Calculations with PBEsol in SIESTA are used to find the pressure at which the density of Y2InN3 (P-3m1) equals 7.080 g/cm³ to within 0.030 g/cm³. No settings other than 0, 5, 10 and 15 GPa can be run.

A first run at 0 GPa gives a value of 6.708 g/cm³. The result so far is too low, and pressure raises the density. On that basis the search continues with 5 GPa, which returns 6.896 g/cm³. A straight line through the two latest points meets the target near 9.9 GPa, so 10 GPa is chosen. Result: 7.070 g/cm³. This agrees with the target within tolerance, which ends the search.